The aim is to find the pressure at which SrSc2PbO6 (P4/mmm) has a mean nearest-neighbour distance of 2.193 Å to within 0.002 Å, using PBEsol in VASP. Only 0, 3, 6 and 9 GPa can be used as settings for the runs.

Starting at 0 GPa, we obtain 2.208 Å. Because pressure usually brings the atoms closer together, a result that is too high calls for a move towards 3 GPa. That run gives 2.192 Å.

This is close enough to 2.193 Å, and the search ends after two runs. Between the runs, an exact 2.193 Å corresponds to roughly 2.81 GPa.